The search covers 11 crystals that contain gallium, looking for one with a maximum zone-centre phonon frequency without LO shift of 225.1 cm⁻¹, within 10.0 cm⁻¹. Each candidate is calculated separately with PBE in VASP 6.6.1.

The table shows the mean nearest-neighbour distance for every candidate, taken from earlier calculations.

| candidate | structure | mean nearest-neighbour distance (Å) |
|---|---|---|
| Al2Ga2InAs5 | R3m | 2.4978 |
| GaInBiAs | Pmm2 | 2.6602 |
| AlGaF6 | R-3 | 1.8391 |
| AlGa3 | P4/mmm | 2.9019 |
| GaInN2 | R-3m | 2.2170 |
| GaIn5As6 | Cm | 2.6004 |
| Ga2BiN3 | P3m1 | 2.0677 |
| GaNi3 | Cu3Au type | 2.5348 |
| Al2Ga3InP6 | Pm | 2.3964 |
| Al2GaAs2N | P3m1 | 2.1951 |
| AlGa4SbAs4 | Imm2 | 2.5155 |

Within crystals that contain gallium, earlier results link a larger mean nearest-neighbour distance to a lower maximum zone-centre phonon frequency without LO shift in most cases. That link steers the choice.

The first candidate is GaNi3, with a maximum zone-centre phonon frequency without LO shift of 267.9 cm⁻¹.

The result lies above the target. We move to a crystal with a larger mean nearest-neighbour distance, GaIn5As6 (2.6004 Å), and get 223.5 cm⁻¹.

That is close enough to the target to end the search, after two runs, with this crystal.